We want to find the pressure at which MgAl2SnO6 (R32) has a volume per atom of 9.05 Å³, to within 0.03 Å³. The calculations use PBEsol in the unnamed code. Keep in mind that the runs are limited to 0, 4, 8 and 12 GPa.

Our first calculation is at 0 GPa, and it gives 9.57 Å³. The current value is too high. From physics, pressure lowers the volume per atom, so the search moves on to 4 GPa. The result is 9.37 Å³.

From a linear estimate, the target should lie near 10.4 GPa. The closest setting available is 12 GPa, giving 9.03 Å³. This lands close enough to 9.05 Å³, and we stop.